Using PBE in CP2K, I searched for the biaxial strain in the (0001) plane at which CdHgTeS (R3m) has a density of 5.969 g/cm³, within 0.020 g/cm³. Settings other than -3, -1.5, 0, +1.5 and +3 % could not be run, so only those values are covered.

Starting at 0 %, the result is 6.184 g/cm³. The value so far is too high. Since stretching a crystal usually lowers its density, the next setting to try is +3 %, which gave 5.964 g/cm³.

Close enough: the result is within tolerance, and two runs were needed in total. Between the runs, an interpolation puts exactly 5.969 g/cm³ at roughly +2.93 %.